## Picking from crystals of space group P3m1 the crystal closest to a target maximum zone-centre phonon frequency without LO shift

We look among 8 crystals of space group P3m1 for one whose maximum zone-centre phonon frequency without LO shift is 421.79 cm⁻¹, to within 20.00 cm⁻¹. Each candidate is calculated separately with PET-OMAD-S in UPET.

Each candidate with its mean atomic mass, which we already have:

| candidate | mean atomic mass (u) |
|---|---|
| YAl2Ga3N6 | 36 |
| MgCd2Te3 | 105 |
| InB2SbP2 | 53 |
| AlIn5Sb4As2 | 103 |
| Si2Sn | 58 |
| AlInAsP | 62 |
| BaSrHgSb2 | 134 |
| In2AuP3 | 87 |

Earlier results on crystals of space group P3m1 link the two properties. Where the mean atomic mass is higher, the maximum zone-centre phonon frequency without LO shift is mostly lower, and this guides which candidate to try.

First candidate: AlInAsP. Its maximum zone-centre phonon frequency without LO shift comes out at 378.43 cm⁻¹. Too low. So next a crystal with a lower mean atomic mass: InB2SbP2, whose mean atomic mass is 53 u. It gives 713.33 cm⁻¹. On a straight line through the last two points, the target needs a mean atomic mass of roughly 61 u. Nearest among those left: Si2Sn, at 58 u. It gives 447.34 cm⁻¹. So this is where the search stops. Going by the results so far and the rule we used to pick candidates, the crystal we want should have a mean atomic mass between 58 u and 62 u. None of the untried candidates falls in that range. The closest we got was Si2Sn's, at 447.34 cm⁻¹.